Among 8 strontium vacancies, we look for a defect formation energy of 2.9 eV, to within 0.2 eV, running PBE in GPAW for one candidate after another. From earlier calculations, each candidate has a known maximum shift of a host atom:

| candidate | crystal structure | defect | max. shift of a host atom (Å) |
|---|---|---|---|
| Sr2ZrSnO6 | I4/m | Sr vacancy, cell of 29 atoms | 0.3 |
| BaSrF4 | Pmn2_1 | Sr vacancy, cell of 23 atoms | 0.5 |
| SrI2 | Pnma | Sr vacancy, cell of 23 atoms | 0.2 |
| SrS | rock salt | Sr vacancy, cell of 31 atoms | 0.1 |
| SrGe2 | CdI2 type | Sr vacancy, cell of 26 atoms | 0.1 |
| SrGa2H2 | P-3m1 | Sr vacancy, cell of 29 atoms | 0.1 |
| SrLi4 | P6_3/mmc | Sr vacancy, cell of 29 atoms | 0.1 |
| SrCaBr4 | R-3m | Sr vacancy, cell of 23 atoms | 0.1 |

Guiding the choice is a trend from earlier results for strontium vacancies: those with a larger maximum shift of a host atom mostly have a higher defect formation energy. For the Sr vacancy in Sr2ZrSnO6, the first candidate, the defect formation energy is 8.7 eV. That is too high, so a crystal with a smaller maximum shift of a host atom is next: the Sr vacancy in SrS, whose maximum shift of a host atom is 0.1 Å. It gives 2.9 eV. The search ends here, after two runs: this crystal meets the target, 2.9 eV.